Exercise: setting the volume per atom of AlCuO2 (I-42d) by changing the biaxial strain in the (001) plane

Using PBEsol in VASP, we search for the biaxial strain in the (001) plane at which the volume per atom of AlCuO2 (I-42d) equals 10.914 Å³ within 0.008 Å³. The available runs cover 0, +0.8, +1.6 and +2.4 %, and no other settings.

We start at 0 % and get 10.854 Å³.
The current value is too low. We know that stretching a crystal usually gives it more volume. That points to +1.6 % as the next setting, and it gives 10.970 Å³.
Drawing a straight line through the last two results, we expect the target at about +0.83 %. We run at the closest available setting, +0.8 %, and get 10.914 Å³.
The result is within the tolerance, and the search is finished after three runs.